Calculations with r2SCAN+rVV10, run in VASP, were set up to find the pressure at which the lattice parameter c of MgCl2 (R-3m) reached 17.3063 Å, give or take 0.0900 Å. Only a fixed set of settings was available for the simulations: 0, 1, 2 and 4 GPa.

The initial run was made at 4 GPa and gave 16.3890 Å. With the current value too low, the search drew on a basic fact: pressure usually shortens the lattice parameters. Following it, the next run was made at 1 GPa and gave 17.0407 Å. The last two runs, joined by a straight line, pointed to roughly -0.2 GPa. At 0 GPa, the closest setting on offer, the result was 17.4777 Å. No setting hit the mark. The neighbours 0 GPa and 1 GPa bracketed 17.3063 Å, yet both missed by more than the tolerance allowed. Of the two, 0 GPa came closest, with 17.4777 Å, and a straight line through both results crossed the target near 0.4 GPa.

The table below lists every run described above, in the order in which it was made.

```
pressure (GPa)    c (Å)
4               16.3890
1               17.0407
0               17.4777
```